**Looking through crystals that contain chromium for a suitable mean nearest-neighbour distance**

Using Quantum ESPRESSO with PBEsol, the mean nearest-neighbour distance is calculated for one candidate at a time, to find which of 11 crystals that contain chromium has a value of 2.034 Å, within 0.020 Å.

The table below lists the known mean atomic mass for each of the candidates.

<table>
<tr><th>candidate</th><th>structure</th><th>mean atomic mass (u)</th></tr>
<tr><td>CrNiB8</td><td>C2/m</td><td>19.7</td></tr>
<tr><td>Nb2Cr3WN6</td><td>Cmmm</td><td>50.8</td></tr>
<tr><td>CrFe2</td><td>Fmmm</td><td>54.6</td></tr>
<tr><td>LaCrAsO</td><td>P4/nmm</td><td>70.5</td></tr>
<tr><td>SrCaCr2O5</td><td>Pmmm</td><td>34.6</td></tr>
<tr><td>CrAl2FeGe2</td><td>P-4m2</td><td>51.2</td></tr>
<tr><td>CrP</td><td>Pnma</td><td>41.5</td></tr>
<tr><td>CrAs2O6</td><td>P-31m</td><td>33.1</td></tr>
<tr><td>CrGe</td><td>P6_3/mmc</td><td>62.3</td></tr>
<tr><td>LiCrF3</td><td>P2_13</td><td>23.2</td></tr>
<tr><td>CrP</td><td>NiAs type</td><td>41.5</td></tr>
</table>

The choice of candidates was guided by a trend seen in earlier results for crystals that contain chromium: those with a higher mean atomic mass mostly have a larger mean nearest-neighbour distance.

The first calculation is for CrGe and gives 2.375 Å. Since the result is above the target, a crystal with a lower mean atomic mass is chosen next. This is CrP (NiAs type), whose mean atomic mass is 41.5 u, and it gives 2.300 Å. The value is too high. The next choice is therefore LiCrF3, which has a lower mean atomic mass of 23.2 u, and its result is 1.971 Å. Since the result is below the target, a crystal with a higher mean atomic mass is chosen next. This is CrAs2O6, whose mean atomic mass is 33.1 u, and it gives 1.921 Å. With CrAs2O6, the value moved away from the target instead of closer, which shows that the mean atomic mass does not decide everything. The search therefore continues. Since the result is below the target, a crystal with a higher mean atomic mass is chosen next. This is SrCaCr2O5, whose mean atomic mass is 34.6 u, and it gives 2.032 Å. This result is close enough to the target of 2.034 Å, so the search ends with this crystal after five runs.